WS2 (single layer): setting the film height through the choice of biaxial strain in its plane

To find the biaxial strain in its plane at which WS2 (single layer) has a film height of 3.059 Å (within 0.004 Å), I ran a series of GFN1-xTB calculations in tblite. It should be said that the calculations are restricted to 0, +1, +2 and +4 %.

At 0 %, the calculation gives 3.107 Å.

Since the starting point was an extreme setting and the result was too high, the search can only move in one direction. The next candidate is +1 %, and it yields 3.084 Å.

Drawing a straight line through the two most recent points puts the target near +2.1 %, so the next run is at +2 %, the closest setting available, and it yields 3.062 Å.

This meets the target within the tolerance. The search is complete after three runs.